## Finding the biaxial strain in the (001) plane at which AgTe (Pnma) reaches a chosen density

This part asks at which biaxial strain in the (001) plane the density of AgTe (Pnma) comes to 7.25 g/cm³, with a tolerance of 0.01 g/cm³. To answer this, calculations were run with PBE in VASP 6.6.1. It should be kept in mind that runs are possible only at -3.6, -2.4, -1.2 and 0 %.

The search starts at 0 %, where the result is 7.15 g/cm³. Because stretching a crystal usually lowers its density, and the value at this point is too low, it makes sense to move to -1.2 %. This run gave 7.21 g/cm³.

Following a straight line through the last two points, the target should be reached at about -2.0 %. At -2.4 %, the closest setting available, the result is 7.27 g/cm³. Between -2.4 % and -1.2 % there are no further settings to try, and the target of 7.25 g/cm³ lies between their results without either being within the tolerance. The closest result is 7.27 g/cm³, obtained with -2.4 %. A straight line between the two points crosses the target at about -2.0 %.